### Tuning the band gap of WS2 (P6_3/mmc) by biaxial strain in the (0001) plane

Target: a band gap of 1.70 eV for WS2 (P6_3/mmc), within 0.02 eV. The setting varied is biaxial strain in the (0001) plane, and the band gap is calculated with PBEsol0 using PySCF. All geometries come from an earlier relaxation with PBE+D3(BJ). Only the following settings can be checked: 0, +1.2, +2.4 and +3.6 %.

Starting at 0 % yields 2.09 eV. Too high at the extreme setting means every candidate left lies on one side of it. The next run uses +2.4 % and returns 1.94 eV. Not far enough yet. At +3.6 %, one step further, the result is 1.70 eV. The result meets the target (1.70 eV) within tolerance. Search complete.